Which of the 15 crystals of three elements has a minimum direct gap of 0.82 eV, to within 0.08 eV? The minimum direct gap is calculated for one candidate at a time with LDA in CP2K.

For reference, the table below lists the formation energy of every candidate, taken from earlier calculations.

```
candidate,structure,formation energy (eV/atom)
Cd4Te3Se,P-4m2,-0.401
BSbO4,I-4,-1.716
Al4SbAs3,P3m1,-0.390
AlPS4,P222,-0.670
Mg6SeS5,P3m1,-1.389
Al3SbAs2,P3m1,-0.365
GaAlSb2,Cm,-0.162
ZnSnO2,P4/nmm,-1.304
Ca2AsI,R-3m,-1.650
Si3Ge5Sn2,Imm2,0.055
Ga7AsP6,R3m,-0.409
ScInN2,I4_1/amd,-1.156
Al3SbAs2,I-4m2,-0.370
Ga3InP4,R3m,-0.349
MoSeS,C2/m,-0.895
```

For crystals of three elements, earlier calculations indicate that a smaller minimum direct gap mostly accompanies a higher formation energy. The candidates are ranked accordingly. The first candidate is Si3Ge5Sn2, with a calculated minimum direct gap of 0.38 eV. The result lies below the target. We therefore move to a lower formation energy and try GaAlSb2 (−0.162 eV/atom), which gives 0.44 eV. A straight line through the last two results puts the target at a formation energy of about −1.536 eV/atom. Of the remaining candidates, Ca2AsI comes closest (−1.650 eV/atom), and it gives 1.70 eV. From the last two results, a linear estimate places the target at about −0.611 eV/atom in formation energy. Among those left, AlPS4 is nearest, with −0.670 eV/atom, and returns 2.42 eV. This goes against expectation: AlPS4 brings the value further from the target, so factors other than the formation energy play a part. The search proceeds. As the value exceeds the target, a crystal with a higher formation energy is chosen next. This is Al3SbAs2 (P3m1), at −0.365 eV/atom, and the result is 0.85 eV. The value is close enough to 0.82 eV, so this is the crystal required.